We looked for the biaxial strain in the (100) plane at which BaTi2O5 (C2) has a density of 5.16 g/cm³, to within 0.01 g/cm³, using PBEsol in Quantum ESPRESSO. Runs were only possible at -3.6, -2.4, -1.2 and 0 %.

The first run, at -2.4 %, gave 5.32 g/cm³. Because stretching a crystal usually lowers its density and the last result was too high, the next setting followed directly: -1.2 %. Its run gave 5.24 g/cm³. The last two runs, joined by a straight line, pointed to about 0.0 %. The next run was at 0 %, the nearest available setting, and gave 5.16 g/cm³. It lay within the tolerance, and the search stopped there.